Which of 11 crystals that contain tungsten has a density of states near the Fermi level of 0.52 states/eV per atom, within 0.03 states/eV per atom? The density of states near the Fermi level is calculated for one candidate at a time, with r2SCAN in VASP 6.6.1. The following table shows the mean nearest-neighbour distance for each candidate, taken from earlier calculations.

\begin{tabular}{lrr}
\hline
candidate & structure & mean nearest-neighbour distance (Å) \\
\hline
WMoS6 & P4mm & 2.2089 \\
TaWGe2 & P4/mmm & 2.5856 \\
TaWSiC & R3m & 2.2719 \\
Pd7W & Fm-3m & 2.7638 \\
WO2 & I4\_1/amd & 1.9876 \\
Nb4WC5 & R-3m & 2.2253 \\
HfWN2 & P4/mmm & 2.2097 \\
NbWSiC & R3m & 2.2697 \\
Ti2TaRu4W & P4/mmm & 2.6870 \\
TiTaWC3 & I4mm & 2.1356 \\
Al2W & antifluorite & 2.6291 \\
\hline
\end{tabular}

Earlier results for crystals that contain tungsten show that those with a larger mean nearest-neighbour distance mostly have a higher density of states near the Fermi level. This trend guided the choice of candidates. The search starts with TaWGe2. The result is 0.71 states/eV per atom. The result is too high. The next crystal, TaWSiC, has a smaller mean nearest-neighbour distance of 2.2719 Å. It yields 0.69 states/eV per atom. The value is too high. The search moves to a smaller mean nearest-neighbour distance. TiTaWC3, with 2.1356 Å, gives 0.29 states/eV per atom. A linear estimate from the last two results gives a mean nearest-neighbour distance of about 2.2140 Å. The closest remaining crystal is HfWN2, at 2.2097 Å. Its result is 0.50 states/eV per atom. This crystal is the one sought. The search needed four runs in total.